Using VASP with PBEsol, I determine at which pressure the density of Sr2ZrHfO6 (P4/mmm) is 6.78 g/cm³, to within 0.02 g/cm³. The protocol allows runs at 0, 2.5, 5 and 10 GPa and at no other settings.

My first calculation is at 0 GPa, with a result of 6.45 g/cm³. So far the value is too low. It is known that pressure raises the density. I therefore choose 2.5 GPa as the next setting and obtain 6.54 g/cm³. I estimate the target at about 9.2 GPa with a straight line through the previous two runs. Running at 10 GPa, the nearest setting, I obtain 6.79 g/cm³. This is close enough to 6.78 g/cm³, so no further run is needed.